To find a density of 5.7 g/cm³ within 0.1 g/cm³ among 11 crystals that contain oxygen, candidates are calculated one at a time with MACE-MPA-0 in MACE.

The known mean atomic mass of the candidates is as follows:

\begin{tabular}{lrr}
\hline
candidate & structure & mean atomic mass (u) \\
\hline
HfTi2WO8 & P2 & 48.84 \\
CoPdO2 & R-3m & 49.34 \\
HfTiGe2O6 & Pmm2 & 46.76 \\
NaTiO2 & R-3m & 25.71 \\
Sr2ZrHfO6 & P4/mmm & 54.09 \\
MgMnCdO3 & P3m1 & 39.94 \\
TiCoNiSnO6 & R3 & 38.02 \\
Li2Ta3MnO8 & R3m & 52.83 \\
La2AsO2 & I4/mmm & 76.95 \\
Ba3HfTi2O9 & Cmmm & 55.35 \\
Si3SnO8 & R3m & 27.58 \\
\hline
\end{tabular}

Earlier results for crystals that contain oxygen show that those with a higher mean atomic mass mostly have a higher density, which guides the choice.

CoPdO2 comes first and gives 7.5 g/cm³. Being too high, the result calls for a lower mean atomic mass. TiCoNiSnO6, with 38.02 u, gives 5.7 g/cm³. This is the crystal sought, and the search ends.